In this example, runs with WC in SIESTA 5.4.2 are made at different settings of share of Zr replaced by Hf until the lattice parameter c of ZrSe2 (Pca2_1) lies within 0.0002 Å of 6.3958 Å. The admissible settings are 0, 25, 50, 75 and 100 %, and no values between them are computed.

A first calculation at 50 % gives 6.3953 Å. The value is too low. To learn which way it moves, a second run is made at 75 %, and the result is 6.3907 Å.

The value moved away from the target, so the direction is reversed. At 25 % the result is 6.3959 Å. The run at 25 % gives 6.3959 Å, close enough to 6.3958 Å. The search ends here after three runs. By interpolation, 6.3958 Å itself corresponds to about 29.2 %.